### Search over biaxial strain in the (110) plane for a chosen mean nearest-neighbour distance of V2CN (P4/mmm)

The task is to find the biaxial strain in the (110) plane at which V2CN (P4/mmm) has a mean nearest-neighbour distance of 2.0115 Å, to within 0.0020 Å. I use PBE+D2 in Quantum ESPRESSO for the runs. Only the following settings can be used for a run: -2.4, -1.6, -0.8 and 0 %.

The run at 0 % comes first and gives 2.0608 Å. At this point the result was too high. It is known that stretching a crystal usually moves its atoms apart, so the next run used -0.8 % and gave 2.0443 Å.

From the last two runs, a linear estimate gives roughly -2.39 %. I use -2.4 %, as close as the settings allow, and get 2.0113 Å. The search is complete after three runs, as the result falls within the tolerance.